## Finding a crystal with a target net spin moment per atom among crystals that contain platinum

Here the search is over 9 crystals that contain platinum for a net spin moment per atom of 0.95 μB, allowing 0.04 μB. The calculations are done one at a time with r2SCAN in Quantum ESPRESSO 7.5. The atomic positions and cell shapes were taken from a prior PBE relaxation.

The table below lists the density of states near the Fermi level of each candidate, as known from earlier calculations.

```
candidate           DOS within 0.2 eV of the Fermi level (states/eV per atom)
FeCo3Ni3Pt (P4mm)                                                         0.8
FeNi6Pt (P4/mmm)                                                          1.1
CoNi6Pt (P4/mmm)                                                          1.2
CoCuPt (P3m1)                                                             0.8
MnFeCo3Pt3 (P4mm)                                                         0.7
FeCoNiPt (Pmmm)                                                           0.6
MnFe3Pd2Pt2 (P4mm)                                                        0.6
Fe3NiPdPt (Pmm2)                                                          0.5
MnFePt6 (P4/mmm)                                                          0.5
```

To choose the next candidate, it helps that for crystals that contain platinum a higher density of states near the Fermi level has mostly gone with a smaller net spin moment per atom in earlier results.

1. First up is CoNi6Pt, and its net spin moment per atom is 0.84 μB.
2. Too low, so the next choice is FeNi6Pt, whose density of states near the Fermi level is lower at 1.1 states/eV per atom. The result is 0.96 μB.

With this result the crystal counts as a match for 0.95 μB, and no further candidates need to be checked.